We searched 14 crystals of space group Pm for a crystal whose mean nearest-neighbour distance equals 2.60 Å to within 0.03 Å, calculating one candidate at a time with MACE-MPA-0 in MACE.

The search was guided by the known mean atomic mass of each candidate, given in the table below.

```
candidate    mean atomic mass (u)
Fe3CoB4                      33.7
Ta2NbVO10                    47.6
Al3GaO6                      24.7
SiGeSn4N8                    49.1
Al2Ga3In3N8                  45.0
Zr2Ti2Si3Ge                  54.4
MgZn3Te4                     91.4
ZrSi2SnO8                    32.8
FeCo2Pd5                     88.2
Al4As3P                      45.5
Mg2Zn2SeS3                   44.3
ScAl2InN4                    33.7
Sc2In3B3N8                   36.2
Ni3IrSi2Ge2                  71.2
```

Earlier results for crystals of space group Pm had shown a tendency for those with a higher mean atomic mass to have a larger mean nearest-neighbour distance as well, and the search made use of this.

Starting with Al3GaO6, we obtained 1.89 Å. Since the value fell short of the target, the next candidate had a higher mean atomic mass. This was Ni3IrSi2Ge2 (71.2 u), which gave 2.34 Å. The value was below the target. A crystal with a higher mean atomic mass, FeCo2Pd5 at 88.2 u, was calculated next and yielded 2.61 Å. This matched the target of 2.60 Å within the tolerance, so this crystal was the one being looked for.